## Finding a suitable minimum direct gap among crystals of space group R3m

The question addressed here is which of 14 crystals of space group R3m reaches a minimum direct gap of 3.98 eV, allowing a deviation of 0.10 eV. Candidates were calculated singly with PBE in Quantum ESPRESSO. The mean atomic mass is available for all candidates and is tabulated here.

| candidate | mean atomic mass (u) |
|---|---|
| Al2GaB2N5 | 22 |
| Sn2Pb5Se2S5 | 114 |
| Be4CdTeS4 | 40 |
| Pb7SeS6 | 123 |
| SiC3 | 16 |
| NaLiICl | 48 |
| Cd3PbTe4 | 132 |
| Si13Ge | 31 |
| GeSnN2 | 55 |
| K2TiWO6 | 41 |
| AlB3N4 | 14 |
| Al7As5P2 | 45 |
| GaBPN | 31 |
| Mg2Zn3S5 | 41 |

The selection is guided by earlier results for crystals of space group R3m: in these, a higher mean atomic mass mostly goes with a smaller minimum direct gap. Starting with NaLiICl, the result is 3.31 eV. To raise the result, a candidate with a lower mean atomic mass is needed. Al2GaB2N5, at 22 u, gives 3.39 eV. As the result falls short of the target, the search moves to a lower mean atomic mass. The next candidate, AlB3N4 (14 u), yields 4.00 eV. This is the crystal that was looked for, and the search concludes after three runs.